### Searching crystals that contain sodium for a chosen density

Among 15 crystals that contain sodium, we search for one with a density of 5.259 g/cm³, within 0.100 g/cm³, calculating each candidate in turn with PBEsol in VASP 6.6.1. We already know the mean atomic mass for all candidates. Here are the values.

```
candidate       structure  mean atomic mass (u)
NaAuS2           I4_1/amd                  71.0
NaSbTe2              R-3m                 100.0
NaCaP               P-62m                  31.3
NaTlI2             P4/mmm                 120.3
NaYF4                R-3m                  31.3
NaVS3                 R3c                  34.0
K2NaGaCl6           Fm-3m                  38.4
NaCdSi             P4/nmm                  54.5
BaNaInP2            P-4m2                  67.4
Na2Be2O3           P2_1/c                  16.0
Na5AlSe2S2           P2_1                  36.4
Na6Mn2AsPC2O14         Pm                  23.1
Na8SeS3             Pm-3m                  29.9
Na4HgSb2             R-3m                  76.6
Na3PSe2S2            P2_1                  40.3
```

In earlier results for crystals that contain sodium, candidates whose mean atomic mass is higher mostly have a density that is higher. This guides which one the search tries. First up is Na3PSe2S2, yielding 2.997 g/cm³. Too low. We turn to Na4HgSb2, whose mean atomic mass is higher at 76.6 u, and obtain 3.832 g/cm³. To raise the value, we try NaSbTe2, with a mean atomic mass of 100.0 u, which is higher. It returns 5.377 g/cm³. After three runs, the search ends without a match. The results so far and the rule that guides the search put the mean atomic mass of the wanted crystal between 76.6 u and 100.0 u, yet none of the untried candidates falls in that range. The closest result belongs to NaSbTe2, at 5.377 g/cm³.